A wanted density for Ni3Si (Cu3Au type) by adjusting the pressure

The question is which pressure gives Ni3Si (Cu3Au type) a density of 8.244 g/cm³, with a tolerance of 0.010 g/cm³. PBEsol calculations in Quantum ESPRESSO settle it. Only the settings 0, 1.5, 3 and 6 GPa are available for calculation, and no values in between can be run.

The search begins at 0 GPa, with a result of 8.176 g/cm³.

It is known that pressure raises the density. Because the current value is too low, the next run used 3 GPa and obtained 8.276 g/cm³.

A linear estimate puts the target at roughly 2.0 GPa, so the next run is at 1.5 GPa, the closest setting. It gives 8.227 g/cm³.

No available setting meets the tolerance. The target of 8.244 g/cm³ falls between the results of the adjacent settings 1.5 GPa and 3 GPa, with 1.5 GPa the closer at 8.227 g/cm³. By linear interpolation the target would be reached at about 2.0 GPa.